Biaxial strain in the (0001) plane as a control on the static permittivity of ZnSiO3 (R32)

For ZnSiO3 (R32), the question is which biaxial strain in the (0001) plane yields a static permittivity of 16.95 within 0.10. Calculations with PBEsol, carried out in VASP 6.6.1, provide the answer. No settings other than -1.5, -1, -0.5 and 0 % were considered in the runs.

At -1.5 %, the initial run returns 15.54.

A value that is too low at the very end of the range leaves only one direction open. The search accordingly moves to -0.5 %, where the result is 16.51.

Fitting a straight line to the last two results gives an estimate of about -0.05 %. The nearest available choice is 0 %, where the calculation returns 17.23.

No available setting meets the target of 16.95 within the tolerance. The results for the neighbouring settings -0.5 % and 0 % bracket it, but both miss. Of the two, 0 % comes closest, giving 17.23, and linear interpolation places the target at roughly -0.19 %.